**Maximum zone-centre phonon frequency without LO shift across crystals of space group P4/mmm**

We look for a crystal among 12 crystals of space group P4/mmm with a maximum zone-centre phonon frequency without LO shift of 250 cm⁻¹. A deviation of up to 10 cm⁻¹ is accepted. Each candidate is calculated separately with GPAW 26.7.0 at the PBEsol level. Earlier calculations cover the mean nearest-neighbour distance of each candidate. The values are collected in this table.

\begin{tabular}{lr}
\hline
candidate & mean nearest-neighbour distance (Å) \\
\hline
AgRu3 & 2.64 \\
NbMoGe4 & 2.71 \\
CaYAsS & 2.85 \\
ZrHfSiC & 2.50 \\
Ru2SiGe & 2.55 \\
Tl2BrF & 3.10 \\
AlCo2W & 2.48 \\
AlGaCo2 & 2.46 \\
Pb2TeS & 3.09 \\
Rb5PI2 & 3.53 \\
Al3Co2Ir & 2.49 \\
Cs2PdCl4 & 2.64 \\
\hline
\end{tabular}

Earlier results for crystals of space group P4/mmm show a trend. Those with a larger mean nearest-neighbour distance mostly have a lower maximum zone-centre phonon frequency without LO shift. We use this to guide the choice.

For ZrHfSiC, the first candidate, we get 476 cm⁻¹.

Since the value is too high, we look for a larger mean nearest-neighbour distance. Pb2TeS has 3.09 Å. It gives 94 cm⁻¹.

A linear estimate from the last two points suggests a mean nearest-neighbour distance near 2.85 Å. The closest remaining crystal is CaYAsS, at 2.85 Å. The result is 255 cm⁻¹.

This crystal matches the target within the tolerance. The search is done.